Searching crystals that contain lanthanum for a given elastic constant C12

There are 11 candidates, all crystals that contain lanthanum. The goal is an elastic constant C12 of 26 GPa, with a tolerance of 3 GPa. Calculations use PET-OMat-S+D3(BJ) in UPET, one crystal at a time. Earlier calculations give the mean nearest-neighbour distance of each candidate:

```
candidate,mean nearest-neighbour distance (Å)
LaClO (P4/nmm),2.62
La2Se2S (P-6m2),2.89
LaNbN2Cl2 (R3m),2.33
KLaBrN (R3m),2.77
La2O3 (P-3m1),2.43
LaScO3 (P-6m2),2.22
NaLaMgMoO6 (F-43m),2.09
LaLuO3 (P-6m2),2.29
LaScB2S6 (R-3),1.99
La2Se3 (R-3m),2.94
LaFe2BiO6 (R3),2.08
```

Earlier results for crystals that contain lanthanum show a trend. Those with a larger mean nearest-neighbour distance mostly have a lower elastic constant C12. This guides the choice. The first candidate is LaClO. Its elastic constant C12 comes out at 52 GPa. The result is too high. Next is La2Se2S, with a larger mean nearest-neighbour distance (2.89 Å). It gives 67 GPa. Against expectation, La2Se2S moved the result away from the target. The mean nearest-neighbour distance does not explain everything. Since the value is too high, we pick La2Se3, whose mean nearest-neighbour distance is larger at 2.94 Å. The result is 26 GPa. This is the crystal sought. The search ends after three runs.